# Minimum direct gap among crystals that contain lutetium

Among 15 crystals that contain lutetium, a crystal with a minimum direct gap within 0.10 eV of 1.30 eV is sought. Each candidate is calculated in turn with PBE, using ABINIT 10.8.3. The structures used here had been relaxed with PBEsol in a previous step. The mean atomic mass of each candidate is already known and is listed below.

```
candidate     structure  mean atomic mass (u)
La2LuScO6            Pm                    59
LuCuIN             P3m1                    95
Lu2O3             P-3m1                    80
RbLuAsI             R3m                   116
Lu2SO2            P-3m1                    83
LuVO4          I4_1/amd                    48
Ba3Lu2S6         I4/mmm                    87
LuCuNCl            P3m1                    72
LuNiSb     half-Heusler                   118
Lu2O3              R-3c                    80
LuCuBrN            P3m1                    83
LaLuAl2O6           R32                    46
KLuHf2Se6          Amm2                   104
KLuS2              R-3m                    70
LuTaO4             P2/c                    70
```

Earlier results for crystals that contain lutetium show that those with a higher mean atomic mass mostly have a smaller minimum direct gap. This trend guides the choice of candidates.

The search begins with Lu2O3 (R-3c). Its minimum direct gap is 4.09 eV.

This is too high, so a crystal with a higher mean atomic mass is next: RbLuAsI, with a mean atomic mass of 116 u. It gives 2.07 eV.

Above the target, the search moves to a higher mean atomic mass and takes LuNiSb (118 u). This gives 1.25 eV.

With a result inside the tolerance, this is the crystal sought, found after three runs.